Among 12 crystals of three elements, one with an effective hole mass of 2.2 mₑ, within 0.1 mₑ, was sought. Candidates were calculated one after another with r2SCAN+rVV10, using VASP. Earlier calculations had given the minimum direct gap for each candidate, listed in the table below.

```
candidate         minimum direct gap (eV)
Ge2TeSe (Pmc2_1)                     0.90
TiPtS4 (P2/m)                        0.80
ZnCdTe2 (P-3m1)                      0.60
GeSnS2 (P4mm)                        0.59
Cu7AuO4 (P2/m)                       0.65
BiSI (Pnma)                          2.09
GaB2N3 (Cmcm)                        3.05
Zr3HfSe8 (P-4m2)                     0.68
ZnPbSe2 (P-6m2)                      0.55
Sn8TeS7 (Cm)                         1.07
Ga2Ge2O5 (P-3m1)                     1.13
Cs2SeCl6 (Fm-3m)                     2.92
```

Among crystals of three elements, a larger minimum direct gap had mostly gone with a larger effective hole mass in earlier results. The choice was guided by this.

The calculation for Sn8TeS7, the starting candidate, gave 0.6 mₑ.

Since the value fell short of the target, the next candidate was Cs2SeCl6, with a larger minimum direct gap of 2.92 eV. Its result was 2.2 mₑ.

This was the crystal sought, and the search ended after two runs.